The target is an effective hole mass of 0.176 mₑ, within 0.010 mₑ, among 9 crystals that contain selenium. Each candidate is calculated in turn with r2SCAN+SOC, using the unnamed plane-wave code. The geometries used here come from an earlier relaxation with HSE06. Earlier calculations give the minimum direct gap of each candidate, as listed below.

| candidate | minimum direct gap (eV) |
|---|---|
| Mg2Cd3Te3Se2 (Cm) | 1.471 |
| GaCdSbSe (R3m) | 0.355 |
| Mg2Zn2HgSe5 (I-4m2) | 1.293 |
| Zn3Hg2Se5 (Imm2) | 0.511 |
| Mg2Zn3TeSe4 (R3m) | 0.848 |
| ZnInAsSe (R3m) | 0.472 |
| Zn4BeTe2Se3 (Imm2) | 1.535 |
| Cd4HgTe4Se (Imm2) | 0.411 |
| ZnCd4Te4Se (I-4m2) | 0.844 |

Within crystals that contain selenium, earlier results link a larger minimum direct gap to a larger effective hole mass in most cases, which guides the choice of candidates.

Mg2Zn2HgSe5 comes first. Its effective hole mass is 0.385 mₑ. Too high a value calls for a smaller minimum direct gap. The candidate Zn3Hg2Se5, with 0.511 eV, is calculated next and gives 0.136 mₑ. Since the result falls short of the target, ZnCd4Te4Se follows, its minimum direct gap being larger at 0.844 eV. The result is 0.175 mₑ. Here the crystal that was looked for is found, and no further candidates are needed.